The search covers 10 crystals of space group Pm-3m, with the aim of finding a density of states near the Fermi level of 0.603 states/eV per atom (tolerance 0.030 states/eV per atom). Candidates were calculated one after another with TPSS in VASP 6.6.1. The table below lists the mean nearest-neighbour distance of each candidate as known from earlier calculations.

| candidate | mean nearest-neighbour distance (Å) |
|---|---|
| YC6 | 1.545 |
| Hf3TaC4 | 2.295 |
| TaNb3C4 | 2.250 |
| Ba3GaO | 2.934 |
| Ca3GaO | 2.598 |
| HfIn3N4 | 2.347 |
| Sr3GaO | 2.785 |
| V4CN3 | 2.061 |
| S | 2.591 |
| Sc4CN3 | 2.277 |

Earlier results for crystals of space group Pm-3m show that those with a larger mean nearest-neighbour distance mostly have a higher density of states near the Fermi level. This trend guided the choice of candidates.

1. The search starts with TaNb3C4, which gives 0.353 states/eV per atom.
2. Too low. Moving to a larger mean nearest-neighbour distance, the next candidate is S (2.591 Å), which yields 0.469 states/eV per atom.
3. To raise the result, a candidate with a larger mean nearest-neighbour distance was selected: Sr3GaO, with 2.785 Å. It gives 0.977 states/eV per atom.
4. Linear estimate: a mean nearest-neighbour distance of about 2.642 Å. Nearest remaining candidate: Ca3GaO, with 2.598 Å. Result: 0.707 states/eV per atom.

The search was stopped after four runs. According to the results so far and the rule used to select candidates, the sought crystal should have a mean nearest-neighbour distance in the range 2.591 Å to 2.598 Å. No untried candidate lies in this range, and the closest value obtained was 0.707 states/eV per atom, for Ca3GaO.